Density across crystals that contain boron: locating a wanted value

Which of 12 crystals that contain boron has a density of 2.2 g/cm³, within 0.1 g/cm³? We answer this by calculating the density with PET-OMat-S+D3(BJ) in UPET, one candidate after the other. For every candidate, the mean atomic mass is known beforehand and given below.

<table>
<tr><th>candidate</th><th>structure</th><th>mean atomic mass (u)</th></tr>
<tr><td>AlGa2BN4</td><td>P-42m</td><td>29</td></tr>
<tr><td>AlB7As8</td><td>Imm2</td><td>44</td></tr>
<tr><td>LiBS2</td><td>I-42d</td><td>20</td></tr>
<tr><td>AlB5P3N3</td><td>C2</td><td>18</td></tr>
<tr><td>InBAsN</td><td>Amm2</td><td>54</td></tr>
<tr><td>AlBN2</td><td>R3m</td><td>16</td></tr>
<tr><td>B3As3N8</td><td>Pm</td><td>26</td></tr>
<tr><td>Ga4B3P7</td><td>Cm</td><td>38</td></tr>
<tr><td>InB5P3N3</td><td>Amm2</td><td>25</td></tr>
<tr><td>B6SbN7</td><td>Fmm2</td><td>20</td></tr>
<tr><td>B4PN3</td><td>P-6m2</td><td>15</td></tr>
<tr><td>AlB3P4</td><td>Imm2</td><td>23</td></tr>
</table>

To choose the next candidate, the workflow relies on earlier results for crystals that contain boron: in these, a higher mean atomic mass mostly comes with a higher density. The first candidate is InBAsN, and its density comes out as 4.6 g/cm³. That is too high, so the next candidate has a lower mean atomic mass: B3As3N8, with 26 u. It gives 4.5 g/cm³. Since the value is too high, we pick B4PN3, whose mean atomic mass is lower at 15 u. The calculation gives 2.2 g/cm³. This is the crystal the search was looking for.